The biaxial strain in the (010) plane is varied until the calculated maximum zone-centre phonon frequency without LO shift of ZrSnO4 (Cmmm) comes within 4 cm⁻¹ of 980 cm⁻¹. All runs use rigid-ion Morse in LAMMPS. Calculations can be carried out only at the following settings: -3, -2, -1 and 0 %.

A first calculation at -1 % gives a value of 918 cm⁻¹. The result falls short of the target, but one run does not indicate the direction of change. A second run at 0 % gives 895 cm⁻¹. Drawing a straight line through the two latest results gives about -3.7 % for the target. The run is made at -3 %, the nearest available setting, and yields 980 cm⁻¹. This satisfies the tolerance. In total the search comprised three runs.